## Transverse strain of Ga2Cd3O6 (R3m) as a function of strain along [11-20] under uniaxial stress

Calculations with PBE in SIESTA 5.4.2 are used to find the strain along [11-20] under uniaxial stress at which Ga2Cd3O6 (R3m) attains a transverse strain of 0.95 %, to within 0.10 %. Runs can be carried out at -3, -1.5, +1.5 and +3 %, and at no other setting.

The first run, at +3 %, gives -1.28 %. It is known that a crystal that is stretched in one direction usually shrinks across it. As the result so far is too low, the search moves to -1.5 %, where the value is 0.68 %. The value moved toward the target without reaching it, and the search continues further at -3 %, which gives 1.38 %. Between the neighbouring settings -3 % and -1.5 % the result passes the target of 0.95 %, yet neither value is within the tolerance. The best available approximation is -1.5 %, which gives 0.68 %. Linear interpolation places the target at roughly -2.1 %.